## Matching the ionisation energy to a target across films with (100) faces

The goal is an ionisation energy of 5.2 eV, to within 0.2 eV, among 11 films with (100) faces. Candidates are calculated one after another with LDA in CP2K. The calculations use structures relaxed previously with PBEsol. Earlier calculations give the following band gaps for the candidates.

```json
[
  {"candidate": "GeO2(100)", "crystal structure": "Pbcn", "film": "8.7 Å", "band gap (eV)": 1.6},
  {"candidate": "AlGa3O6(100)", "crystal structure": "–", "film": "12 Å, Al at the surface", "band gap (eV)": 2.4},
  {"candidate": "Ga3Bi2P(100)", "crystal structure": "Imm2", "film": "4.2 Å", "band gap (eV)": 1.0},
  {"candidate": "Sc2Al2InN5(100)", "crystal structure": "C2/m", "film": "13.2 Å", "band gap (eV)": 0.3},
  {"candidate": "ZrO2(100)", "crystal structure": "P4_2/nmc", "film": "7.2 Å", "band gap (eV)": 3.4},
  {"candidate": "Sc2AlN3(100)", "crystal structure": "Cmc2_1", "film": "16.0 Å", "band gap (eV)": 0.9},
  {"candidate": "NaLaCd4P4(100)", "crystal structure": "P2/m", "film": "21.0 Å", "band gap (eV)": 0.7},
  {"candidate": "Si3SnF(100)", "crystal structure": "–", "film": "13 Å, H-capped, F at the surface", "band gap (eV)": 0.7},
  {"candidate": "SnO2(100)", "crystal structure": "rutile", "film": "7.2 Å", "band gap (eV)": 1.5},
  {"candidate": "Al3In2As5(100)", "crystal structure": "Imm2", "film": "6.2 Å", "band gap (eV)": 0.4},
  {"candidate": "Mg4ZnO5(100)", "crystal structure": "C2/m", "film": "4.3 Å", "band gap (eV)": 0.4}
]
```

Guide for the choice: in earlier results for films with (100) faces, the ionisation energy was mostly higher where the band gap was larger. The first candidate is ZrO2(100), with an ionisation energy of 6.3 eV. Since that is too high, GeO2(100), with a smaller band gap of 1.6 eV, is next. Result: 8.7 eV. Against the rule of thumb, the value for GeO2(100) is further from the target. The band gap is clearly not the whole story. Since that is too high, Al3In2As5(100), with a smaller band gap of 0.4 eV, is next. Result: 5.3 eV. This crystal is the one sought, and the search ends here.